Which biaxial strain in the (001) plane gives GaCo (CsCl type) a mean nearest-neighbour distance of 2.491 Å within 0.001 Å? Calculations with LAK in VASP 6.6.1 answer this. No settings other than -4.5, -3, -1.5 and 0 % can be run.

The search begins at 0 %, with a result of 2.498 Å. The current value is too high. It is known that stretching a crystal usually moves its atoms apart. Accordingly, -3 % comes next and yields 2.489 Å.

With the target bracketed by the runs at -3 % and 0 %, the run at -1.5 % gives 2.491 Å. The tolerance is met, and the search concludes.